The goal is a band gap of 5.889 eV, to within 0.100 eV, among 8 crystals of space group Pm that contain nitrogen. Candidates are calculated one after another with PBEsol0 in VASP 6.6.1. Geometries come from an earlier relaxation with PBE.

The mean atomic mass of each candidate is already known:

| candidate | mean atomic mass (u) |
|---|---|
| GeSn2N4 | 52.3 |
| ScAl7N8 | 21.6 |
| Al2BAsN4 | 24.5 |
| Hf2GeN4 | 69.4 |
| Al7GaN8 | 23.2 |
| Si2GeN4 | 26.4 |
| Al7BN8 | 19.5 |
| Al7InN8 | 26.0 |

The mean atomic mass serves as a guide here, since earlier results for crystals of space group Pm that contain nitrogen show that a higher mean atomic mass mostly comes with a smaller band gap. Hf2GeN4 comes first and gives 3.110 eV. The result is below the target. We move to a lower mean atomic mass and take Al7InN8 (26.0 u), which gives 4.459 eV. The value falls short of the target, so the next candidate has a lower mean atomic mass. Al7BN8, at 19.5 u, gives 5.900 eV. This is the crystal that was looked for. Total: three runs.